Among 8 crystals that contain indium, a crystal with a band gap of 4.1 eV, within 0.1 eV, was sought. Candidates were calculated one after another with r2SCAN in GPAW. Before these calculations, all structures had been relaxed using PBEsol. The candidates and their known values of mean atomic mass were as follows.

| candidate | mean atomic mass (u) |
|---|---|
| In2Cu2SeS3 (C2) | 66 |
| YScInN3 (P3m1) | 48 |
| ScAl4Ga2InO12 (P1) | 30 |
| CuInS2 (R3m) | 61 |
| ScAlIn2O6 (P4/mmm) | 40 |
| AlGa2In2As5 (P1) | 77 |
| In3SbAs2 (I-4m2) | 103 |
| Ga3InSb4 (P-43m) | 101 |

In earlier results for crystals that contain indium, those with a higher mean atomic mass had mostly shown a smaller band gap. The candidates were selected on this basis.

1. Calculation began with CuInS2, whose band gap came out at 0.5 eV.
2. The result fell short of the target, and ScAl4Ga2InO12, whose mean atomic mass was 30 u, was chosen for its lower mean atomic mass. It gave 4.1 eV.

This crystal met the tolerance, and the search stopped after two runs.